The question is which of 10 crystals that contain sulfur has an effective hole mass of 0.459 mₑ, within 0.020 mₑ. We calculate the effective hole mass with vdW-DF-cx in SIESTA 5.4.2, one candidate at a time. The crystal structures were relaxed beforehand with PBEsol, a different method from the one used for these values. Previous calculations supply the minimum direct gap of each candidate. They are summarised in the following table.

| candidate | minimum direct gap (eV) |
|---|---|
| Al2S3 (Cc) | 2.95 |
| Al3GaS6 (R-3) | 1.34 |
| Cd8Se3S5 (P3m1) | 0.83 |
| Mg5TeS4 (I-4m2) | 2.10 |
| CdPbSeS (R3m) | 0.99 |
| Zn3Cd5Se7S (R3m) | 0.76 |
| Mg8Se3S5 (P3m1) | 2.85 |
| MgZn2CdS4 (R3m) | 1.84 |
| Zn5TeS4 (I-4m2) | 1.44 |
| Zn8Se3S5 (P3m1) | 1.80 |

Among crystals that contain sulfur, a larger minimum direct gap has mostly gone together with a larger effective hole mass in earlier results. That trend helps decide which candidate to try next.

For the first candidate, Zn3Cd5Se7S, the result is 0.275 mₑ. Since the value is too low, we picked CdPbSeS, which has a larger minimum direct gap of 0.99 eV. The result is 0.467 mₑ. This crystal meets the target within the tolerance, so no further candidates were needed after two runs.